Which of 9 crystals of space group Imm2 has a maximum atomic spin moment of 1.29 μB, within 0.06 μB? This is found by calculations with revTPSS in VASP 6.6.1, one candidate at a time. Relaxation of the structures was done beforehand, with PBEsol.

The density of states near the Fermi level of each candidate is known from earlier calculations. The values are listed below.

| candidate | DOS within 0.2 eV of the Fermi level (states/eV per atom) |
|---|---|
| CoRu3 | 0.989 |
| CoNiCu2 | 0.623 |
| FeCoPt | 1.041 |
| K2OsBr2Cl4 | 0.543 |
| FeCoPd | 1.018 |
| CoAg3 | 0.622 |
| SrRu2PbO6 | 0.399 |
| BaSrRu2O6 | 0.322 |
| CoCu3 | 0.836 |

Earlier results for crystals of space group Imm2 show that those with a higher density of states near the Fermi level mostly have a larger maximum atomic spin moment. This is used to guide the choice.

A first calculation is made for FeCoPd. It gives 2.80 μB. The result is too high. A lower density of states near the Fermi level is therefore sought. SrRu2PbO6 is chosen (0.399 states/eV per atom), and it gives 1.28 μB. This crystal meets the requirement. The search is finished after two runs.